Finding the biaxial strain in the (11-20) plane at which MoSe2 (P6_3/mmc) reaches a given minimum direct gap

The minimum direct gap of MoSe2 (P6_3/mmc) should reach 1.84 eV, within 0.01 eV. The biaxial strain in the (11-20) plane needed for this is found from HSE06+D3 calculations in VASP. Calculations are available only at the following settings: 0, +0.8, +1.6 and +2.4 %.

A first run is made at 0 %. It gives 1.94 eV. Because the first setting lay at the limit of the range and the value came out too high, only one side is left to search. The run at +0.8 % gives 1.91 eV.

A straight line through the last two runs reaches the target at about +2.67 %. The nearest available setting, +2.4 %, gives 1.84 eV. With this value inside the tolerance, the search is complete after three runs.

The following table gives every run in order of execution.

| strain (%) | minimum direct gap (eV) |
|---|---|
| 0 | 1.94 |
| 0.8 | 1.91 |
| 2.4 | 1.84 |